### Finding the strain along [001] under uniaxial stress that gives Al2NiRu (P4/mmm) a chosen maximum zone-centre phonon frequency without LO shift

The strain along [001] under uniaxial stress is adjusted until the maximum zone-centre phonon frequency without LO shift of Al2NiRu (P4/mmm) lies within 2.00 cm⁻¹ of 363.36 cm⁻¹. Each run uses RPBE as implemented in the unnamed plane-wave code. Each calculation must use one of the settings -0.8, 0, +0.8 and +1.6 %. Settings outside this list are not available.

The initial setting is 0 %. It gives 366.75 cm⁻¹. The result lies above the target. To find the direction, a second run follows at −0.8 %, giving 376.15 cm⁻¹.

The result moved away from the target. The search therefore turns to +0.8 %, on the opposite side, which gives 357.80 cm⁻¹. The settings 0 % and +0.8 % are adjacent in the available range. The target, 363.36 cm⁻¹, falls between their results. Neither result is within the tolerance, so no setting meets the target. The nearest result comes from 0 % and is 366.75 cm⁻¹. Linear interpolation between the two places the target at about +0.30 %.